The aim of this part is to find the share of Cl replaced by Br at which the lattice parameter c of Y2PCl3 (P4/mmm) reaches 5.4691 Å, to within 0.0100 Å, using MACE-MPA-0 calculations in MACE. Only the settings 0, 33.3, 66.7 and 100 % were available for the runs.

I started with a run at 100 %, which gives 5.5938 Å.
Run one used an end setting and came out too high. That leaves settings on one side only. Next is 33.3 %, which gives 5.4747 Å.
This is close enough to the target of 5.4691 Å, so the search ended after two runs.